Calculations with SevenNet-0+D3(BJ), run in SevenNet, are used here to find which of 9 crystals of space group P-4m2 has an elastic constant C12 of 30 GPa, within a tolerance of 1 GPa, testing one candidate at a time.

Earlier calculations already provide the formation energy of each candidate, as listed below.

```
candidate	formation energy (eV/atom)
Al2AsP	-0.5120
In4BiSb3	0.0007
CuAgCl2	-0.4618
Ga4BiSb3	-0.0428
Al2SbAs	-0.2511
In2BiAs	-0.0012
Al2BiAs	-0.1018
In2BiSb	0.0369
Al4BiSb3	-0.0252
```

Previous results for crystals of space group P-4m2 point to a pattern. Those with a higher formation energy tend to have a lower elastic constant C12, and this pattern steers the search.

Starting with Al4BiSb3, we find an elastic constant C12 of 37 GPa. The result is above the target. Turning to a crystal with a higher formation energy, we pick In4BiSb3 (0.0007 eV/atom) and get 30 GPa. The target of 30 GPa has now been reached closely enough, and this crystal ends the search after two runs.